Using the unnamed code with PBEsol, I determine at which isotropic strain the shortest interatomic distance of KI (rock salt) is 3.44 Å, to within 0.01 Å. The protocol allows runs at -1.5, -0.5, 0 and +3 % and at no other settings.

I begin with a run at 0 % and obtain 3.50 Å. The result so far is too high. Since stretching the lattice lengthens the bonds, I move to -0.5 %, which gives 3.48 Å. Drawing a straight line through the last two runs puts the target at roughly -1.50 %. I take -1.5 %, the nearest available, and get 3.45 Å. This is close enough to 3.44 Å, so no further run is needed.